The task is to find the thickness of a hydrogen-capped film with (110) faces at which the band gap of SiC (zinc blende) reaches 2.0 eV, within 0.1 eV. We answer it with PBEsol calculations in CP2K. Calculations are available only at 4.6, 7.7, 10.8 and 13.9 Å, so the answer has to be chosen from among these settings.

The search opens with a run at 13.9 Å, which gives 1.6 eV.

We started at one end of the available settings, and the value there is too low. Only the settings on the opposite side can help, so the next run uses 7.7 Å and yields 2.0 eV. This is within the tolerance, so the search ends here after two runs.